This entry searches 14 crystals that contain tin for one with a Debye temperature of 160.2 K, allowing 20.0 K. I calculate candidates in turn with PBEsol, using the unnamed code. For each candidate, the table below lists the volume per atom from earlier calculations.

| candidate | structure | volume per atom (Å³) |
|---|---|---|
| Ag2SnTe3 | Cmc2_1 | 32.43 |
| Si2GeSn3N8 | Pm | 13.68 |
| MgSnAsP | I2_12_12_1 | 26.11 |
| GeSn2Te2Se2 | C2/m | 27.29 |
| MoSnO4 | I4_1md | 11.75 |
| InNi3Sn2 | P6/mmm | 16.78 |
| CoIr2Sn3 | Cmmm | 18.58 |
| Si11Sn | P3m1 | 21.06 |
| Mg3CdSiSnO8 | R3m | 11.08 |
| ThSn2O6 | P-31m | 13.84 |
| SnSiO4 | Pnc2 | 9.78 |
| CdSn5S6 | C2/m | 23.17 |
| V6SnSb | Pm-3 | 14.58 |
| NiCuPdSn | Pmmm | 13.96 |

Among crystals that contain tin, the volume per atom and the Debye temperature have mostly moved in opposite directions in earlier results: where the volume per atom is larger, the Debye temperature is usually lower. The search uses this as a guide. The first candidate is V6SnSb, and its Debye temperature comes out as 404.3 K. Since the value is too high, a larger volume per atom is needed. GeSn2Te2Se2 has 27.29 Å³ and gives 162.4 K. The search is complete after two runs, since this crystal is the one that was looked for.